For AlN (wurtzite), the question is which biaxial strain in the (10-10) plane gives a phonon-limited electron mobility at 300 K normal to the strained plane of 892 cm²/(V s), within 5 cm²/(V s). Calculations with PBEsol, run in Quantum ESPRESSO, are used to answer it. For the mobility, the bands were fitted to HSE06 in VASP, and the electron–phonon couplings come from a GGA in Quantum ESPRESSO. Calculations are available only at the following settings: -0.5, 0, +0.5 and +1 %.

A first calculation at 0 % yields 916 cm²/(V s).

Since the result is too high and a single run gives no direction, the next calculation is at +1 %. The result is 980 cm²/(V s).

Drawing a straight line through the last two points gives about -0.38 % for the target. The nearest setting we can use is -0.5 %. It gives 889 cm²/(V s).

That result is close enough to the target of 892 cm²/(V s), and no further runs are needed.